To find the biaxial strain in the (001) plane at which PaYO4 (I4_1/amd) had a birefringence of 0.0072, within 0.0030, a series of r2SCAN+D3(BJ) calculations was run in the unnamed plane-wave code. Runs could be performed only at 0, +1.5, +3 and +4.5 %.

Starting at 0 %, the first result was 0.0485. At the outermost setting the value was too high. This left the settings on one side only, and of these +1.5 % was taken next. It gave 0.0276. Drawing a straight line through the last two results placed the target near +3.0 %. The closest setting available was +3 %, and it gave 0.0085. This met the target within the tolerance, which concluded the search.